A crystal with a set elastic constant C11, chosen from crystals that contain oxygen

The elastic constant C11 of 13 crystals that contain oxygen is calculated one by one with SevenNet-l3i5+D3(BJ) in SevenNet until one comes within 10.0 GPa of 138.1 GPa.

Values of the formation energy for all candidates come from earlier calculations and are shown here.

| candidate | structure | formation energy (eV/atom) |
|---|---|---|
| Mg4Ti2SiGeO12 | R3 | −2.739 |
| AlNO4 | I-4 | −1.069 |
| HfZn2PbO6 | R3 | −1.883 |
| Na2La2Si3O10 | I4/mmm | −2.816 |
| GaNO4 | I-4 | −0.621 |
| TiSnPb2O6 | P4mm | −1.922 |
| MgZn5O6 | R3 | −1.661 |
| Ca2TaAlO6 | P4/mmm | −3.081 |
| AlGaCu2O4 | P-3m1 | −1.720 |
| Y2AlGa3In2O12 | R3 | −2.330 |
| ScBiO4 | I-4 | −1.601 |
| GaInCu2O4 | P-6m2 | −1.201 |
| Ti2SiGeO8 | I-4m2 | −2.542 |

Since earlier results for crystals that contain oxygen show that those with a higher formation energy mostly have a lower elastic constant C11, the formation energy of each candidate offered a guide to where its elastic constant C11 would lie.

The search starts with Mg4Ti2SiGeO12, which gives an elastic constant C11 of 342.5 GPa. This is too high, so a crystal with a higher formation energy is next: GaInCu2O4, whose formation energy is −1.201 eV/atom. It gives 187.0 GPa. A straight line through the last two results puts the target at a formation energy of about −0.717 eV/atom. Of the candidates left, GaNO4 comes nearest (−0.621 eV/atom), and it gives 85.2 GPa. The last two results, joined by a straight line, point to a formation energy of about −0.922 eV/atom. Running AlNO4 (−1.069 eV/atom), the nearest remaining, gives 93.3 GPa. Taken together, the results so far and the rule that guided the search place the formation energy of the wanted crystal between −1.201 eV/atom and −1.069 eV/atom. None of the candidates still untried falls within that interval, so the search ends here after four runs. The closest result was that of AlNO4, at 93.3 GPa.